The task is to find the pressure at which CaH2 (fluorite) has a maximum zone-centre phonon frequency without LO shift of 1013.73 cm⁻¹. A result within 6.00 cm⁻¹ counts. We use vdW-DF-C09 in SIESTA. Keep in mind that we cannot pick any setting we like. Runs exist for 0, 1.5, 3 and 4.5 GPa and nothing else.

The first run is at 0 GPa. It gives 971.29 cm⁻¹.

We started at the extreme setting. The value was too low. So we can only move in one direction, and 1.5 GPa comes next. It gives 1001.28 cm⁻¹.

That step helped, but not enough. We take the next one in the same direction, to 3 GPa. It returns 1032.05 cm⁻¹.

Neither 1.5 GPa nor 3 GPa works. They are neighbouring settings, and the target of 1013.73 cm⁻¹ lies between their results, but outside the tolerance of each. The best we can offer is 1.5 GPa, with 1001.28 cm⁻¹. A straight line between the two points crosses the target at about 2.1 GPa.